## Crystals of three elements screened for a prescribed mean nearest-neighbour distance

Among 15 crystals of three elements, the one with a mean nearest-neighbour distance of 3.08 Å, within 0.04 Å, is sought. The mean nearest-neighbour distance is calculated with PBE in VASP 6.6.1 for one candidate at a time. Known values of the mean atomic mass for the candidates are collected in the table below.

| candidate | structure | mean atomic mass (u) |
|---|---|---|
| Cu6PdPt | Fm-3m | 85.35 |
| CsAu3S2 | P-3m1 | 131.32 |
| K3NbO8 | I-42m | 28.18 |
| TaNbGe2 | R-3m | 104.78 |
| CrAl3O6 | R3 | 22.89 |
| Ta2VN3 | P-62m | 75.81 |
| CsMn2P2 | I4/mmm | 60.95 |
| CoMoSi4 | P4/mmm | 44.54 |
| Cd3SnTe4 | I4/mmm | 120.79 |
| GeSnSe2 | P4/mmm | 87.32 |
| NaNO3 | R32 | 17.00 |
| BaZnO2 | P3_121 | 58.68 |
| MoSiN2 | P3m1 | 38.01 |
| HfTiN2 | P3m1 | 63.59 |
| Sr2SO | P4/mmm | 55.82 |

Candidates are selected using a trend found in earlier results for crystals of three elements: those with a higher mean atomic mass mostly have a larger mean nearest-neighbour distance.

For K3NbO8, the first candidate, the calculated mean nearest-neighbour distance is 1.86 Å.

A higher mean atomic mass is sought in the next candidate because the last result lies below the target. This leads to Cd3SnTe4, with 120.79 u, which gives 3.07 Å.

The search ends here, since this crystal reaches the target of 3.08 Å within the tolerance after two runs.